Search over the strain along [0001] under uniaxial stress for a target uniaxial stress of CdPbTe2 (R-3m)

For CdPbTe2 (R-3m), the strain along [0001] under uniaxial stress was varied to bring the uniaxial stress to -0.52 GPa, within 0.10 GPa. Each run was an r2SCAN calculation in VASP. The only settings at which runs could be carried out were -2.4, -1.2, +1.2 and +2.4 %.

The first run, at +1.2 %, gave 0.57 GPa. At this point the value was too high. From physics, more stretching needs more tensile stress. Following this, -2.4 % was run next and gave -1.05 GPa.

The last two runs, joined by a straight line, pointed to about -1.2 %. Since the nearest available setting was -1.2 %, the run was made there. It gave -0.53 GPa. This result was close enough to the target of -0.52 GPa, and the search was stopped after three runs.

Every calculation mentioned so far is shown in the table below, listed in the order in which it was run.

```
strain (%)  uniaxial stress (GPa)
1.2                          0.57
-2.4                        -1.05
-1.2                        -0.53
```